Among 9 sheets that contain gallium I want to find one with an ionisation energy of 5.977 eV, within 0.040 eV. The ionisation energy is computed with PBE+D3(BJ) in GPAW for one candidate after another.

From earlier calculations I already know the mean nearest-neighbour distance of each candidate:

```
candidate,form,mean nearest-neighbour distance (Å)
Ga3Te2Se,2 layers,2.525
Ga5InTe6,single layer,2.591
Ga2In4TeSe5,single layer,2.598
GaS,"turned 180°, S over a hollow",2.356
AlGaCl6,2 layers,2.342
GaIn2Se3,single layer,2.562
GaInSeS,"turned 180°, Se over Ga",2.513
GaInTe2,single layer,2.691
Ga2TeSe,4 layers,2.518
```

Among sheets that contain gallium, a larger mean nearest-neighbour distance has mostly gone with a lower ionisation energy in earlier results, so I let that steer the search.

1. Starting with AlGaCl6, I get 7.843 eV.
2. The result is too high. The next candidate should have a larger mean nearest-neighbour distance, so I take GaIn2Se3, with 2.562 Å, and obtain 5.918 eV.
3. From a linear estimate based on the last two results, the target should lie near a mean nearest-neighbour distance of 2.555 Å. The closest remaining candidate is Ga3Te2Se (2.525 Å). It gives 5.037 eV.
4. The rule of thumb does not hold for Ga3Te2Se, whose result moved away from the target. Evidently the mean nearest-neighbour distance is not everything. The search goes on. Since the value lies below the target, I choose a crystal with a smaller mean nearest-neighbour distance. This is GaS (2.356 Å), which gives 5.972 eV.

That is within the tolerance, so this is the crystal I was looking for.